Control of the volume per atom of NbSeS (R3m) through the biaxial strain in the (0001) plane

The question here is at which biaxial strain in the (0001) plane the volume per atom of NbSeS (R3m) reaches 19.643 Å³, within 0.050 Å³. I answered it with PBE+D3(BJ) calculations in GPAW 26.7.0. I could run the calculations only at the following settings: -1.6, -0.8, 0, +0.8 and +1.6 %.

At -1.6 %, the first calculation yielded 19.062 Å³.
It is known that stretching a crystal usually gives it more volume. Because the current value was too low, this pointed to -0.8 % as the next setting, and the run there gave 19.337 Å³.
A straight line through the last two runs reaches the target at about +0.09 %. The nearest available setting is 0 %, and it gave 19.613 Å³.
The result meets the target of 19.643 Å³ within the tolerance, which ended the search after three runs.